Task: find the thickness of a film with (110) faces at which TaMo (CsCl type) has a mean nearest-neighbour distance of 2.717 Å (tolerance 0.003 Å). Calculations are run with EAM in LAMMPS 22 Jul 2025. The available settings are limited to 4.5, 9, 13.6 and 18.1 Å.

At 13.6 Å, 2.763 Å is obtained.

This is too high. The direction is not known from one run, so a second run is made at 4.5 Å. It gives 2.715 Å. This falls within the tolerance, so no further settings were tried.